## Finding the strain along [010] under uniaxial stress that gives TiSi2 (Fddd) a chosen electron mean free path at 300 K

We look for the strain along [010] under uniaxial stress at which the electron mean free path at 300 K of TiSi2 (Fddd) reaches 12.68 nm within 0.06 nm, and answer this with PBEsol calculations in the unnamed plane-wave code. Only the settings -1.5, -0.75, 0, +0.75 and +1.5 % are open to calculation.

Our first run uses +0.75 % and returns 12.07 nm. The result falls short of the target, but one run alone does not indicate the direction. A second run at +1.5 % gives 11.70 nm. A linear estimate from the last two runs places the target near -0.49 %. We run at -0.75 %, the closest setting available, and obtain 12.65 nm. This lies within the tolerance of the target, so the search ends.